We search among 9 crystals of three elements for one whose band gap equals 0.933 eV to within 0.050 eV. Each candidate is calculated in turn, using WC in Quantum ESPRESSO 7.5. Before these calculations, the crystal structures had been relaxed with a different method, namely PBE. Each candidate's mean atomic mass, known beforehand, appears in the table that follows.

```
candidate         structure  mean atomic mass (u)
GeSn3O8                Cmmm                  46.4
NiPtRu2                P4mm                 114.0
MgCd2Te3               P3m1                 105.3
GaInSb2                 R3m                 107.0
MgZn3O4                  Pm                  35.6
Na2MgPb            P6_3/mmc                  69.4
HfSiO4                 R-3m                  45.1
Al4Ga3As7               R3m                  60.1
NbPbO3     cubic perovskite                  69.6
```

Since earlier results for crystals of three elements show that a higher mean atomic mass mostly goes with a smaller band gap, the mean atomic mass of each candidate serves as a guide in choosing which one to try.

1. The search begins with NiPtRu2, which yields 0.000 eV.
2. The result falls short of the target. We therefore choose MgCd2Te3, with its lower mean atomic mass of 105.3 u, and the calculation gives 0.907 eV.

This is within the tolerance around the target of 0.933 eV, so the crystal sought has been found.